Adjustment of pressure to set the Fermi velocity of MnGa (P4/mmm)

The aim was to find the pressure at which the Fermi velocity of MnGa (P4/mmm) reached 5.343 ×10⁵ m/s, within 0.006 ×10⁵ m/s. This was answered with PBE calculations in GPAW. Only the settings 0, 3, 6 and 9 GPa were available for the runs.

A first run at 0 GPa gave 5.244 ×10⁵ m/s.

With the first run already at the end of the available settings and its result too low, only one side was left to search. The run at 6 GPa followed and gave 5.344 ×10⁵ m/s.

This was close enough to 5.343 ×10⁵ m/s, and the search was closed after two runs.